For As (Cmce), the pressure is adjusted until the calculated lattice parameter b lies within 0.0090 Å of 10.8313 Å. All runs use LDA in SIESTA. The set of permitted settings is restricted to 0, 0.5, 1 and 2 GPa.

The first run, at 1 GPa, gives 10.7835 Å. Present result: too low. Relevant relation: pressure usually shortens the lattice parameters. Next setting: 0 GPa. Result at 0 GPa: 10.8804 Å.

A straight line through the two most recent runs puts the target at roughly 0.51 GPa. The next run uses 0.5 GPa, the closest possible setting, and yields 10.8301 Å. The deviation from 10.8313 Å is within the tolerance. The search is complete after three runs.